# Finding the biaxial strain in the (001) plane that gives ZrHfO4 (P-4m2) a chosen minimum direct gap

The question is which biaxial strain in the (001) plane brings the minimum direct gap of ZrHfO4 (P-4m2) to 4.08 eV within 0.02 eV. It is answered by runs with WC in Quantum ESPRESSO. The available settings are limited to 0, +0.5, +1 and +1.5 %.

At 0 %, the first calculation gives 4.34 eV. The first run used a setting at one end of the range. Its value was too high. Only settings on one side remain. The next run uses +0.5 %. It gives 4.24 eV.

Joined by a straight line, the last two runs reach the target at about +1.30 %. So the next run is at +1.5 %, the nearest setting available. It gives 4.02 eV. The linear estimate from the last two runs is about +1.23 %. The next run uses the nearest available setting, +1 %, and gives 4.13 eV. The search ends without a match. Between the neighbouring settings +1 % and +1.5 %, the results bracket 4.08 eV. Neither is close enough. The best is +1 %, with 4.13 eV. A straight line puts the target at about +1.23 %.